For Cs3Bi2Br9 (P-3m1), we search for the strain along [1-100] under uniaxial stress at which the volume per atom equals 38.50 Å³ within 0.04 Å³. All runs use PBEsol in the unnamed code. The set of possible settings consists of 0, +1.5, +3 and +4.5 % and nothing in between.

At 0 %, the first calculation yields 37.99 Å³. We know that stretching a crystal usually gives it more volume. With the current value too low, this points to +3 %, which yields 38.51 Å³. The result meets the target 38.50 Å³ within the tolerance, and we stop here after two runs.